Target elastic constant C11 within a set of crystals that contain arsenic

This report tracks a search among 11 crystals that contain arsenic for an elastic constant C11 of 216 GPa within 3 GPa, using MACE-MPA-0+D3(BJ) in MACE, one candidate per run. The mean nearest-neighbour distance of each candidate is known from earlier calculations:

| candidate | mean nearest-neighbour distance (Å) |
|---|---|
| InAs (zinc blende) | 2.653 |
| In3AsP2 (I-4m2) | 2.579 |
| InTl3CdAs4Se (R3m) | 2.664 |
| As4Te3S3 (R3m) | 2.703 |
| Ga2In2Sb3As (R3m) | 2.659 |
| Al4AsN3 (P-43m) | 1.986 |
| GaIn3Sb2As2 (P-4m2) | 2.663 |
| AlGa4As5 (I-4m2) | 2.453 |
| Sb3AsTe4Se2 (R3m) | 2.914 |
| SbAsI3Cl3 (P3) | 2.575 |
| Ga6As5N (P3m1) | 2.327 |

The choice is guided by earlier results for crystals that contain arsenic: there, a larger mean nearest-neighbour distance mostly means a lower elastic constant C11.

Run 1, Sb3AsTe4Se2: 73 GPa. Since the value is too low, we pick Ga6As5N, whose mean nearest-neighbour distance is smaller at 2.327 Å. The result is 110 GPa. Below target. The next candidate, Al4AsN3, has a smaller mean nearest-neighbour distance of 1.986 Å and gives 214 GPa. This is the crystal that was looked for, and the search ends.